Selecting from crystals that contain oxygen by isotopically pure lattice thermal conductivity at 300 K

The isotopically pure lattice thermal conductivity at 300 K is to be 25.8 W/(m K), within 2.0 W/(m K), for one of 13 crystals that contain oxygen. Candidates are calculated singly with PBEsol, using Quantum ESPRESSO 7.5. Earlier calculations give the transverse speed of sound of each candidate, listed below.

```
candidate  structure  transverse speed of sound (km/s)
NaTlO2          R-3m                              2.29
MgZnAl4O8      F-43m                              4.97
MgZnO2          P3m1                              3.15
CaMgO2          R-3m                              4.97
TiSiO4         I-4m2                              4.95
LiO         P6_3/mmc                              4.72
KNbO3            R3m                              3.15
ZnCO3           R-3c                              3.50
LaOF            R-3m                              2.95
SiGeO4          Cmmm                              5.61
KYO2            R-3m                              3.58
CuScO2          R-3m                              3.18
KLaO2           R-3m                              2.83
```

Earlier results for crystals that contain oxygen show that those with a higher transverse speed of sound mostly have a higher isotopically pure lattice thermal conductivity at 300 K. This guides the choice.

We begin with KLaO2, which gives 4.8 W/(m K). The value is too low. Moving to a higher transverse speed of sound, LiO (4.72 km/s) gives 5.8 W/(m K). Too low, so MgZnAl4O8 is tried next, with its higher transverse speed of sound of 4.97 km/s. Result: 26.3 W/(m K). This crystal therefore meets the requirement, which ends the search.